## Finding the share of Ga replaced by Al that gives LiGaO2 (Pna2_1) the wanted lattice parameter b

We look for the share of Ga replaced by Al that brings the lattice parameter b of LiGaO2 (Pna2_1) to 6.3968 Å, with a tolerance of 0.0060 Å. The calculations use SevenNet-l3i5 as implemented in SevenNet. The choice is restricted to the settings 0, 25, 50, 75 and 100 %, since runs are possible at these values only.

At 75 %, the starting point, the result is 6.3744 Å.

The result lies below the target. To learn which way to go, we add a run at 25 %, which gives 6.4305 Å.

A straight line through the last two runs reaches the target at about 55 %. The nearest available setting is 50 %, which gives 6.3969 Å.

This meets the tolerance, and the search ends here, having taken three runs in total.